**Which of the crystals that contain boron has the minimum direct gap I was after**

The question is which of 10 crystals that contain boron has a minimum direct gap of 1.2 eV, within 0.2 eV. I calculated the minimum direct gap one candidate at a time with G0W0@PBE in VASP. Before these calculations, the geometries had already been relaxed with PBE. Here are the candidates with their known mean atomic mass:

```
candidate  structure  mean atomic mass (u)
AlBN2          P-4m2                    16
B4SbAs2P        Pmm2                    43
NaBF4           Cmcm                    18
B2TeS2        I4_1md                    43
InBN2           P3m1                    38
ScB5N6          P3m1                    15
InBO3           R-3c                    35
Al2BN3          P3m1                    18
GaIn2BN4          Cm                    46
AlB2N3            Cm                    15
```

Earlier results for crystals that contain boron suggest that the minimum direct gap is mostly smaller when the mean atomic mass is higher. That guided my choice.

The first candidate is GaIn2BN4, and its minimum direct gap comes out as 0.9 eV. The value is too low, so B4SbAs2P is tried next for its lower mean atomic mass of 43 u. It gives 1.3 eV. That matches 1.2 eV, so this is the crystal I was after, found in two runs.